**Finding the strain along the line at right angles to a shortest lattice vector under uniaxial stress that gives GaTe (single layer) a chosen effective hole mass**

The question was at which strain along the line at right angles to a shortest lattice vector under uniaxial stress the effective hole mass of GaTe (single layer) reached 1.56 mₑ, within 0.02 mₑ. We answered it with PBE calculations in VASP. The answer had to come from runs at 0, +1.5, +3 and +6 %. Those were the only settings allowed.

At 0 %, the first run gave 1.74 mₑ. The first run sat at the edge of the available settings, and its value came out too high. That left one side to search. +3 % came next and gave 1.52 mₑ. The runs at 0 % and +3 % bracketed the target. The next run was at +1.5 %, in between. It gave 1.62 mₑ. The target of 1.56 mₑ fell between the results for +1.5 % and +3 %. These were neighbours among the settings. Neither came within the tolerance. The search found no setting. The nearest result was 1.52 mₑ, for +3 %. A linear estimate put the target at about +2.4 %.